Which of the crystals of space group Cm that contain phosphorus meets a target formation energy?

From a pool of 10 crystals of space group Cm that contain phosphorus, one candidate at a time is calculated with MACE-MPA-0+D3(BJ) in MACE, with the goal of finding a formation energy of -0.20 eV/atom to within 0.01 eV/atom.

The table below lists the previously known mean atomic mass of each candidate.

```
candidate    mean atomic mass (u)
GaB3PN3                        22
Ga6AsP5                        54
Al3In3As2P4                    58
SiGe5P6                        48
Al6Sb2As3P                     55
In6SbAs2P3                     88
In7As2P3N2                     77
Ga3In3Sb4P2                    92
GaAlP2                         40
Ga2AsP                         61
```

Previous results for crystals of space group Cm that contain phosphorus reveal a positive correlation: those with a higher mean atomic mass mostly exhibit a higher formation energy. This informs the order of evaluation.

1. The search starts with Ga6AsP5, yielding -0.40 eV/atom.
2. As this falls short of the target, a crystal with a higher mean atomic mass is chosen next: In7As2P3N2, with 77 u, which gives -0.06 eV/atom.
3. A linear estimate from the last two results suggests that the target corresponds to a mean atomic mass near 68 u. The nearest remaining candidate is Ga2AsP, with 61 u, which yields -0.37 eV/atom.

The search concludes without identifying a suitable crystal. The data gathered so far, together with the search criterion, place the required mean atomic mass in the range 61 u to 77 u, yet no candidate still awaiting calculation lies in this range. The nearest value, -0.06 eV/atom, belongs to In7As2P3N2.